Using VASP with PBEsol, the shear modulus is calculated for one of 13 crystals that contain nitrogen after another, until one comes within 5.00 GPa of 92.81 GPa.

The formation energy of each candidate comes from earlier calculations and is collected in the following table.

| candidate | structure | formation energy (eV/atom) |
|---|---|---|
| Sc2InN3 | I4/mmm | −1.3038 |
| LiAgSnN2 | P-4m2 | 0.2339 |
| MgGa2GeN4 | I-4 | −0.6357 |
| HfTi3N2 | Amm2 | −1.4442 |
| TiWN | P4/nmm | −0.4092 |
| InAlN2 | P4/mmm | −0.3572 |
| Lu3GaN4 | Pm-3m | −1.4962 |
| ZrHfN2 | P4/mmm | −1.9704 |
| Al3AsPN | P3m1 | −0.4967 |
| TiAlN2 | P4/mmm | −1.5193 |
| HfNF | half-Heusler | −2.4775 |
| Al4AsPN2 | P-42m | −0.6805 |
| Sc2AlInN4 | Pmmm | −1.2411 |

The choice here is guided by earlier results for crystals that contain nitrogen, where a higher formation energy has mostly come with a lower shear modulus.

A first calculation for Al3AsPN yields a shear modulus of 37.71 GPa.

That is below the target. Next comes Sc2InN3, with a lower formation energy of −1.3038 eV/atom, and it gives 131.85 GPa.

Drawing a straight line through the two latest results, the target should lie near a formation energy of −0.9691 eV/atom. The closest remaining candidate is Sc2AlInN4 (−1.2411 eV/atom), which yields 144.98 GPa.

Against the rule of thumb, Sc2AlInN4 ends up further from the target. Clearly the formation energy is not the only thing that matters here, so the search continues. Since the result is above the target, a crystal with a higher formation energy comes next. MgGa2GeN4, at −0.6357 eV/atom, gives 94.44 GPa.

So this is the crystal in question, and the search stops after four runs.